## Tuning the longitudinal speed of sound of Li3Sb (Fm-3m) through the strain along [110] under uniaxial stress

This search looks for the strain along [110] under uniaxial stress that gives Li3Sb (Fm-3m) a longitudinal speed of sound of 4.57 km/s, within 0.01 km/s. Each run is a calculation with PBEsol in Quantum ESPRESSO. The calculations could be run only at -1.6, -0.8, +0.8 and +1.6 %.

The search begins at +1.6 %, which gives 4.47 km/s. Starting at one end of the range gave a value below the target. The search can now only go in one direction. It continues with +0.8 %. The result there is 4.50 km/s.

Following a straight line through the last two points leads to about -1.07 %. The nearest setting on offer is -0.8 %, and it yields 4.55 km/s. Drawing a straight line through the last two results points to about -1.44 %. The closest setting we can use is -1.6 %. It gives 4.57 km/s. That is within the tolerance, so the search ends here.

The table that follows sums up the runs, from first to last.

```
strain (%)  longitudinal speed of sound (km/s)
1.6                                       4.47
0.8                                       4.50
-0.8                                      4.55
-1.6                                      4.57
```